Calculations with LDA, carried out in SIESTA 5.4.2, were used to determine the biaxial strain in the (0001) plane at which the volume per atom of InAs (wurtzite) equals 26.58 Å³ within 0.09 Å³. The search is restricted to the computed settings, namely -3, -1.5, 0 and +1.5 %.

The first run, at +1.5 %, gives 28.37 Å³. As stretching a crystal usually gives it more volume, and the value obtained so far was too high, the search continued with 0 %. The result was 27.78 Å³.

A linear estimate from the last two results places the target near -3.1 %. The closest setting, -3 %, gives 26.61 Å³. The result is close enough to 26.58 Å³, so no further runs are needed. The search took three runs.

The following table gives all runs described above, in the order in which they were made.

```
strain (%)  volume per atom (Å³)
1.5                        28.37
0                          27.78
-3                         26.61
```